For LuPO4 (I4_1/amd), the pressure yielding a bulk modulus of 190.42 GPa to within 3.00 GPa is sought. PBEsol calculations with VASP are used for this purpose. The search was confined to the discrete settings 0, 3, 6 and 12 GPa.

At 0 GPa, a value of 157.12 GPa is obtained. The value from the first run at an extreme setting was found to be too low, which left settings on one side only. 3 GPa was taken next and gave 174.20 GPa. A linear estimate from the last two runs places the target near 5.8 GPa, so the closest available setting, 6 GPa, is used next and yields 188.95 GPa. The result falls within the tolerance, and the search was terminated at this point.